I wanted to know at which biaxial strain in the (001) plane the band gap of LiSiBO4 (I-4) would come to 6.381 eV, within 0.008 eV. This was worked out with PBEsol calculations in GPAW 26.7.0. Because runs were possible at -0.8, 0, +0.8 and +1.6 % only, the search was restricted to this set of settings.

At +0.8 %, the first calculation gave 6.438 eV. The value was above the target. Since one run could not show the direction, a second run was made at +1.6 %, which gave 6.380 eV. This result was close enough to the target of 6.381 eV, and the search was stopped after two runs. By interpolating between the runs, I estimated that exactly 6.381 eV would be reached at about +1.586 %.